Search among crystals that contain sodium for a crystal with a given bulk modulus

Which of 15 crystals that contain sodium has a bulk modulus of 29.9 GPa within 0.9 GPa? The bulk modulus is calculated with PBEsol in GPAW 26.7.0, one candidate at a time.

Previously calculated mean nearest-neighbour distances of the candidates are given in the table below.

```
candidate   structure  mean nearest-neighbour distance (Å)
KNa2As        Heusler                                3.173
Na4Br3Cl        Pm-3m                                2.926
Na4WMoO8        F-43m                                1.949
NaAlCd2Te4      I-42m                                2.713
K7NaS4          P-43m                                3.104
NaAg3I4         P-43m                                2.836
K2NaInF6        Fm-3m                                2.277
NaLi2Sb        P6_3mc                                2.854
Na2CdSe2         Ibam                                2.742
NaBr        rock salt                                2.964
NaLiSe         P4/nmm                                2.730
Na2TeO3           P-3                                2.059
KNaSe          P4/nmm                                3.074
KNaI2            R-3m                                3.296
NaLi3H4         Pm-3m                                2.128
```

For crystals that contain sodium, earlier results indicate that the bulk modulus is mostly lower where the mean nearest-neighbour distance is larger. This guides the choice.

We start with NaBr, whose bulk modulus comes out as 21.7 GPa. Too low. The next candidate has a smaller mean nearest-neighbour distance: NaAlCd2Te4, at 2.713 Å, gives 34.3 GPa. A straight line through the last two results puts the target at a mean nearest-neighbour distance of about 2.801 Å. Of those left, NaAg3I4 (2.836 Å) comes nearest and gives 25.6 GPa. Linearly, the last two results point to a mean nearest-neighbour distance of about 2.775 Å. Among the remaining candidates, Na2CdSe2 (2.742 Å) is closest. It gives 24.4 GPa. The result for Na2CdSe2 runs against the rule of thumb and lies further from the target, so more than the mean nearest-neighbour distance matters. We continue. Being too low, the result calls for a smaller mean nearest-neighbour distance. NaLiSe, with 2.730 Å, gives 29.8 GPa. The search therefore ends here, with this crystal as the one sought.